**Searching crystals that contain germanium for a given minimum direct gap**

This section searches 10 crystals that contain germanium for a minimum direct gap of 0.425 eV, with a tolerance of 0.080 eV. We compute the minimum direct gap of one candidate after another with PBE in VASP 6.6.1. Previous calculations provide the mean nearest-neighbour distance of all candidates, and the following table summarizes them.

```
candidate  structure  mean nearest-neighbour distance (Å)
Ge5SnN8        F-43m                                 1.99
Si2Ge           Imma                                 2.39
HfGeO4        Pmn2_1                                 1.96
SiGe4SnN8       C2/m                                 1.94
In2SiGeO7         Cm                                 1.77
SiGe            Ama2                                 2.40
GeSn3TeS7        R3m                                 2.55
Ge4SnTe5      I4/mmm                                 2.98
HfAl2GeO6     P4/mmm                                 1.98
HfTiGe2O6       Pmm2                                 1.96
```

The choice of the next candidate follows a trend seen in earlier results for crystals that contain germanium: a larger mean nearest-neighbour distance mostly comes with a smaller minimum direct gap.

1. We begin with GeSn3TeS7, which gives 0.342 eV.
2. This result is too low, so we turn to a crystal with a smaller mean nearest-neighbour distance: SiGe, whose mean nearest-neighbour distance is 2.40 Å. It gives 0.411 eV.

Here the result agrees with the target of 0.425 eV, which identifies this crystal as the one sought.